14 indium vacancies. Looking for a defect formation energy of 8.7 eV (within 0.3 eV). One calculation per candidate, PBEsol in VASP. Each candidate already has a calculated outward shift of the neighbours. The values are below.

| candidate | crystal structure | defect | mean outward shift of neighbours (Å) |
|---|---|---|---|
| InBO3 | R-3c | In vacancy, cell of 39 atoms | 0.1 |
| ScAl2InN4 | P3m1 | In vacancy, cell of 31 atoms | 0.1 |
| AlIn2Sb2N | P3m1 | In vacancy (4-fold site), cell of 23 atoms | −0.5 |
| AlGaIn2O6 | P-6m2 | In vacancy, cell of 29 atoms | 0.2 |
| In6SbAsP4 | Pm | In vacancy (site 1 of 6), cell of 23 atoms | −0.2 |
| Y2ScInN4 | R3m | In vacancy, cell of 31 atoms | 0.1 |
| Al2InN3 | P3m1 | In vacancy (site 1 of 2), cell of 35 atoms | 0.0 |
| Al5InN6 | P3m1 | In vacancy, cell of 47 atoms | 0.1 |
| YScInN3 | P3m1 | In vacancy, cell of 23 atoms | 0.1 |
| AlGaInN3 | P3m1 | In vacancy (site 2 of 2), cell of 35 atoms | 0.0 |
| GaIn2As3 | I-4m2 | In vacancy, cell of 29 atoms | −0.4 |
| AlIn2Sb3 | I-4m2 | In vacancy, cell of 29 atoms | −0.5 |
| In3Sb2As | P3m1 | In vacancy (next to 4 Sb), cell of 23 atoms | −0.5 |
| Mg2AlIn3O8 | R-3m | In vacancy, cell of 27 atoms | 0.2 |

We pick using a trend seen before in indium vacancies. Those with a larger outward shift of the neighbours mostly have a higher defect formation energy. The trend is not assumed beyond indium vacancies.

First calculation, the In vacancy in AlIn2Sb3: 2.3 eV.

This is below the target, so a crystal with a larger outward shift of the neighbours is next: the In vacancy in AlGaIn2O6, with 0.2 Å. It gives 8.9 eV.

The crystal we looked for is found. The search ends.